Matching a wanted mean nearest-neighbour distance within crystals with the cubic perovskite structure

The task is to find, among 13 crystals with the cubic perovskite structure, a crystal whose mean nearest-neighbour distance is 2.2219 Å within 0.0300 Å. Calculations with LDA in VASP treat one candidate after another.

Below, the mean atomic mass is listed for each candidate. These values are already known.

```
candidate  mean atomic mass (u)
CaNbO3                    36.20
BaInH3                    51.03
ZrSnO3                    51.59
NaMoS3                    43.02
SrNbO3                    45.70
HfPbO3                    86.74
CsPbCl3                   89.29
NaTaS3                    60.02
RbCdCl3                   60.85
BaNbO3                    55.65
AlGaO3                    28.94
MgNbO3                    33.04
BaFeO3                    48.23
```

Within crystals with the cubic perovskite structure, earlier results link a higher mean atomic mass to a larger mean nearest-neighbour distance in most cases. This points the search to the next candidate.

1. The calculation for SrNbO3, the first candidate, gives 2.1597 Å.
2. The result is below the target. We turn to BaFeO3, whose mean atomic mass is higher at 48.23 u, and obtain 2.0928 Å.
3. Against the rule of thumb, BaFeO3 lies further from the target. Other factors than the mean atomic mass play a part, and we go on. To raise the result, we choose NaTaS3, whose mean atomic mass of 60.02 u is higher. The calculation gives 2.5758 Å.
4. A straight line through the last two results puts the target at a mean atomic mass of about 51.38 u. Of the remaining candidates, ZrSnO3 comes nearest, with 51.59 u, and it gives 2.2214 Å.

This crystal is therefore the one sought, and the search ends after four runs.